Goal: a bulk modulus of 228 GPa for BN (zinc blende), within 10 GPa, by adjusting the share of B replaced by Ga. Calculations: r2SCAN, VASP 6.6.1. The only settings available for runs are 0, 25, 50, 75 and 100 %.

I started at 50 %, which gives 270 GPa. That is too high, and one run does not show which way to go, so I tried 75 %. It gives 231 GPa. The target of 228 GPa is met within the tolerance, and the search stops.